The task is to find the biaxial strain in its plane for which the maximum zone-centre phonon frequency without LO shift of CaH2O2 (single layer) equals 3869.0 cm⁻¹, allowing 2.0 cm⁻¹. Runs are done with r2SCAN in VASP. We are restricted to -3, -1.5, 0, +1.5 and +3 %. Any other setting cannot be run.

Began at 0 % and got 3878.8 cm⁻¹. That is above the target. With only one point the direction is unclear, so a second run at +3 %, giving 3860.0 cm⁻¹. Drawing a straight line through the last two points puts the target near +1.6 %. The closest setting on offer is +1.5 %. Result: 3869.2 cm⁻¹. Inside the tolerance, so search finished. Total: three runs.

The runs, tabulated in the order they were performed:

```
strain (%)  max. phonon at Γ, no LO shift (cm⁻¹)
0                                         3878.8
3                                         3860.0
1.5                                       3869.2
```